## Finding the biaxial strain in the (001) plane at which NiPS3 (C2/m) reaches a target volume per atom

Here is how I found the biaxial strain in the (001) plane at which NiPS3 (C2/m) has a volume per atom of 18.68 Å³, to within 0.03 Å³. All runs were done with rVV10 in the unnamed code. Bear in mind that the calculations can be set up at -0.75, 0, +0.75 and +1.5 % and at no other settings.

I started at 0 % and got 18.91 Å³.

Since the value was too high and stretching a crystal usually gives it more volume, the sensible next step was −0.75 %. It gave 18.70 Å³. Since this lies within the tolerance, the search was complete after two runs.